For TiTaSiGe (Pmmm), the biaxial strain in the (001) plane is sought at which the in-plane stress equals 2.0 GPa to within 0.4 GPa. The runs use PBE in VASP 6.6.1. Calculations can be done at -2, -1, +1 and +2 % and at no other setting.

The first run, at +2 %, gives 3.4 GPa. It is known that more stretching needs more tensile stress. With the current value too high, the search continues at -1 %, which yields -1.8 GPa. A straight line through the last two runs reaches the target at about +1.2 %. The nearest setting available is +1 %, which gives 1.8 GPa. This agrees with 2.0 GPa to within the tolerance, and the search is complete.